In this example we had 10 crystals of four elements and wanted to find one with an effective hole mass of 1.58 mₑ, within 0.06 mₑ. We calculated the effective hole mass with optB88-vdW in CP2K 2026.2, one candidate at a time.

The following table shows the minimum direct gap for each candidate, taken from earlier calculations.

| candidate | structure | minimum direct gap (eV) |
|---|---|---|
| HfPtSe2S2 | Pm | 0.77 |
| SrPbPI | R3m | 1.60 |
| Tl2SnPbI6 | P4/m | 1.19 |
| SrPbAsI | R3m | 1.49 |
| YScAl2N4 | P2/m | 0.80 |
| ScZnAsSe | R3m | 1.62 |
| SnBiSbTe4 | R3m | 0.35 |
| Ca2CdSnCl8 | P4mm | 2.27 |
| SrPbSbI | R3m | 1.37 |
| Sn5Te2SeS2 | I4mm | 0.42 |

Among crystals of four elements, a larger minimum direct gap had mostly gone together with a larger effective hole mass in earlier results. This pattern helped us decide which candidate to try. Our first calculation was for Sn5Te2SeS2, which gave 0.26 mₑ. This was too low, so next we chose a crystal with a larger minimum direct gap: SrPbSbI, whose minimum direct gap is 1.37 eV. It gave 0.54 mₑ. The last value was too low, so we looked for a larger minimum direct gap. With 1.62 eV, ScZnAsSe fit, and it gave 1.61 mₑ. The value lay within the tolerance, so this crystal was the one, and the search was complete after three runs.